This search covers 13 crystals that contain aluminium. The target formation energy is −2.134 eV/atom, with a tolerance of 0.060 eV/atom. One candidate at a time is calculated with PBE+D3(BJ), using GPAW.

The table below gives the mean nearest-neighbour distance for each candidate. These values come from earlier calculations.

| candidate | mean nearest-neighbour distance (Å) |
|---|---|
| VAlTe4 (P-6m2) | 2.74 |
| AlGaTe2 (P3m1) | 2.58 |
| AlCl3 (C2/m) | 2.33 |
| Al4Te2SeS (P31m) | 2.50 |
| VAlTe2Se2 (Pm) | 2.55 |
| Al3Cu (P4/mmm) | 2.64 |
| AlAuPCl (R3m) | 2.51 |
| AlBiO3 (P4mm) | 1.94 |
| AlGaIn2Sb4 (P-4m2) | 2.71 |
| TaAlTe4 (P2/m) | 2.76 |
| AlB5As6 (P-6m2) | 2.04 |
| Al3As2P (P3m1) | 2.41 |
| Al6Ga2Te3Se5 (Pm) | 2.51 |

Within crystals that contain aluminium, crystals with a larger mean nearest-neighbour distance mostly show a higher formation energy. This comes from earlier results. It guides which candidate we try.

The first candidate is TaAlTe4. Its formation energy comes out at −0.263 eV/atom. This is above the target. A smaller mean nearest-neighbour distance should help. AlB5As6 has a mean nearest-neighbour distance of 2.04 Å, and its result is 0.672 eV/atom. With AlB5As6, the value moved the wrong way. The rule of thumb does not hold here. The mean nearest-neighbour distance alone does not decide the result. We continue. Since the result is too high, the next candidate has a smaller mean nearest-neighbour distance. It is AlBiO3, whose mean nearest-neighbour distance is 1.94 Å. The calculation gives −2.128 eV/atom. This is within the tolerance of the target. This crystal is the one we were looking for.